In this part we want to find the share of Ni replaced by Pt at which the lattice parameter a of AlNi3 (Cu3Au type) reaches 3.587 Å, within 0.020 Å. To answer this we ran calculations with PBEsol in VASP. The calculations could be done at 0, 16.7, 83.3 and 100 % only.

At 83.3 %, the result is 3.827 Å.

The result is too high. With only one point the direction is unclear, so we checked 100 % as well: 3.873 Å.

This moved away from the target, so the next run is on the other side, at 0 %: 3.519 Å.

A linear estimate based on the last two runs gives about 19 %. We ran 16.7 %, as close to that as possible, and obtained 3.595 Å.

That is within the tolerance, so the search stops here.

The table that follows gives each of these runs in the order they were performed.

| share replaced (%) | a (Å) |
|---|---|
| 83.3 | 3.827 |
| 100 | 3.873 |
| 0 | 3.519 |
| 16.7 | 3.595 |